## Exercise: choosing from crystals of two elements by density

Using HSEsol in the unnamed plane-wave code, we calculated the density of one candidate at a time, looking among 11 crystals of two elements for a value of 6.8 g/cm³ within 0.5 g/cm³. We already had the mean atomic mass for all candidates, as shown in the table.

```
candidate          mean atomic mass (u)
IrMo (Pmma)                         144
Au3Pt2 (R-3m)                       196
InBi (P4/nmm)                       162
Zr2N (CdI2 type)                     65
In2O3 (R-3c)                         56
Zr2C (CdI2 type)                     65
Al5Pt (I4/mcm)                       55
Cu3As (ReO3 type)                    66
Ta2Ru (I4/mmm)                      154
Hf2C (CdI2 type)                    123
Ti2C (CdI2 type)                     36
```

The choice was guided by earlier results for crystals of two elements: among them, a higher mean atomic mass mostly came with a higher density.

The first candidate was Hf2C, whose density came out as 12.6 g/cm³.

Being too high, the result led to the choice of Zr2N, a crystal with a lower mean atomic mass of 65 u, which yielded 6.8 g/cm³.

The value was close enough to 6.8 g/cm³, and the search stopped with this crystal.